For Cd2TeSe (P-4m2), the goal is a volume per atom of 31.23 Å³ within 0.01 Å³, and the strain along [100] under uniaxial stress that gives it is sought through PBEsol calculations in VASP 6.6.1. The available settings were limited to 0, +1, +2 and +3 %.

A first run is made at 0 % and gives 31.14 Å³. So far the result is too low, and because stretching a crystal usually gives it more volume, the search moves to +2 %. There the calculation gives 31.31 Å³. Drawing a straight line through the last two results puts the target at about +1.1 %. Of the available settings, +1 % is nearest, and it gives 31.23 Å³. This is within the tolerance, and the search ends after three runs.